# Setting the lattice parameter a of Be (hcp) by adjusting the pressure

The target is a lattice parameter a of 2.197 Å for Be (hcp), with a tolerance of 0.003 Å, and the setting to be varied is the pressure. The calculations are done with PBE+D3 in VASP. It should be kept in mind that the runs are restricted to the settings 0, 2.5, 5 and 10 GPa.

As a starting point, a run at 0 GPa yields 2.226 Å. Pressure usually shortens the lattice parameters, as is known from physics. With the current value too high, this fixes the side on which the next setting lies, and 2.5 GPa was therefore run. Its result was 2.212 Å. A straight line through the last two results reaches the target at about 5.2 GPa. The nearest available setting is 5 GPa, which gives 2.198 Å. This is within the tolerance, and the search ends here after three runs.

The following table gathers the runs described above and gives them in the order in which they were done.

```
pressure (GPa)  a (Å)
0               2.226
2.5             2.212
5               2.198
```